### Reaching a target volume per atom in PtIrWMo (Pmm2) by varying the strain along [001] under uniaxial stress

The task is to find the strain along [001] under uniaxial stress that brings the volume per atom of PtIrWMo (Pmm2) to 14.988 Å³, within 0.020 Å³. Each run is an r2SCAN calculation in VASP. Only the settings -2, -1, 0, +1 and +2 % are open to us.

We begin at +2 %. The result is 15.189 Å³. At this point the value is too high. A known fact helps here: stretching a crystal usually gives it more volume. It points the search toward 0 %. The value for 0 % is 15.027 Å³.

We moved in the right direction, but too little. The next setting, -2 %, goes further. The result is 14.868 Å³. The results at -2 % and 0 % bracket the target. We try -1 %, which lies between them. The result is 14.947 Å³. The target, 14.988 Å³, falls between the results for -1 % and 0 %. These two settings are neighbours. Neither run comes within the tolerance. 0 % is closest, with 15.027 Å³. Linear interpolation puts the target at about -0.5 %.

Here is the full list of runs, in the order in which they were made.

```
strain (%)  volume per atom (Å³)
2                         15.189
0                         15.027
-2                        14.868
-1                        14.947
```